Calculations with RPBE in GPAW are carried out at several settings of thickness of a film with (0001) faces in order to determine where the electron affinity of In2O3 (R-3c) reaches 4.931 eV, within 0.004 eV. The atomic positions and cell parameters were fixed at the result of a preceding relaxation with PBE. The set of admissible settings is restricted to 4.9, 7.4, 9.8 and 12.3 Å.

The search begins at 9.8 Å, where the result is 4.938 eV. The value exceeds the target, but one run alone does not indicate the direction of change. A second calculation at 12.3 Å gives 4.939 eV. The direction of the last step was wrong. A run at 4.9 Å, on the opposite side, yields 4.300 eV. The target is enclosed by the runs at 4.9 Å and 9.8 Å. A calculation at 7.4 Å, which lies between them, gives 4.929 eV. As this lies within the tolerance, the search terminates here.